## Biaxial strain in the (001) plane and the volume per atom of Nb2CN (Imm2)

Calculations with PBE in VASP show at which biaxial strain in the (001) plane the volume per atom of Nb2CN (Imm2) comes to 11.39 Å³, within 0.01 Å³. We can compute results at 0, +0.5, +1 and +1.5 %, and at no other setting.

We start at 0 %. The result is 11.23 Å³. A value that is too low calls for a change of setting. Since stretching a crystal usually gives it more volume, the change went toward +0.5 %. This gave 11.31 Å³. A straight line through the last two runs reaches the target at about +1.00 %. The nearest available setting is +1 %. It gives 11.39 Å³. This matches the target within the tolerance, so the search ends after three runs.